Target for this search: a density of 4.02 g/cm³, within 0.20 g/cm³, among 14 crystals that contain sulfur. Candidates are calculated in turn with PBEsol in VASP. Known values of mean atomic mass for the candidates are collected below.

| candidate | mean atomic mass (u) |
|---|---|
| LuPb2AsS6 (P4/mmm) | 86 |
| Au8SO3 (P-42m) | 138 |
| Li2H2SO5 (P2_1) | 13 |
| Pb5S4O (I4/mmm) | 118 |
| KLiS (P6_3/mmc) | 26 |
| LiAgS (half-Heusler) | 49 |
| LiGaSeS (I2_12_12_1) | 47 |
| Eu2TeS (P4/mmm) | 116 |
| Ti3VS6 (R-3) | 39 |
| Zn4Cd3Se3S4 (R3m) | 69 |
| NaNbS2 (P6_3/mmc) | 45 |
| Al2PbS4 (Cccm) | 56 |
| Sn3PbTeSe2S (Pmmm) | 110 |
| CoNiGeS4 (Cm) | 45 |

Among crystals that contain sulfur, a higher mean atomic mass has mostly gone with a higher density in earlier results, and the choice here follows this.

The first candidate is Zn4Cd3Se3S4, with a density of 4.99 g/cm³. Since the result is above the target, Al2PbS4 is chosen next for its lower mean atomic mass of 56 u. Its result is 4.11 g/cm³. With this result the crystal that was looked for has been found.